# Adjusting volume per atom to reach a target pressure in WSb (zinc blende)

Target: a pressure of 4.4 GPa for WSb (zinc blende), within 0.4 GPa. Setting varied: volume per atom. Method: r2SCAN in the unnamed plane-wave code. For this question, the choice is limited to 27.339, 27.909, 29.063 and 29.618 Å³, since those are the only settings at which runs are possible.

Starting at 27.909 Å³, we obtain 2.0 GPa. At this point the result is too low. It is known that a smaller volume means a higher pressure. Following that, the next run uses 27.339 Å³, and the value there is 4.2 GPa. That meets the target within the tolerance, which ends the search after two runs.